The task is to find, among 10 crystals of space group P312 that contain oxygen, a crystal whose minimum direct gap is 4.238 eV to within 0.100 eV. Each candidate is calculated in turn with PBE, using CP2K 2026.2.

From earlier calculations we know the volume per atom of each candidate, and these values are collected in the table that follows.

| candidate | volume per atom (Å³) |
|---|---|
| LaTiTaO6 | 13.746 |
| CaTiMoO6 | 13.039 |
| LiNiClO6 | 10.124 |
| PbBiSbO6 | 16.339 |
| CaZrMoO6 | 13.857 |
| LaZrTaO6 | 14.628 |
| PbSbPO6 | 13.609 |
| LaHfTaO6 | 14.425 |
| CaHfMoO6 | 13.644 |
| LiNiBrO6 | 10.897 |

For crystals of space group P312 that contain oxygen, earlier results suggest that a larger volume per atom mostly goes with a larger minimum direct gap. This trend helps us decide which candidate to try next.

1. We begin the search with CaTiMoO6, obtaining a minimum direct gap of 2.713 eV.
2. That falls short of the target, so we move to LaZrTaO6, which has a larger volume per atom of 14.628 Å³. The calculation gives 4.303 eV.

With this result the search is over, because this crystal is the one being sought.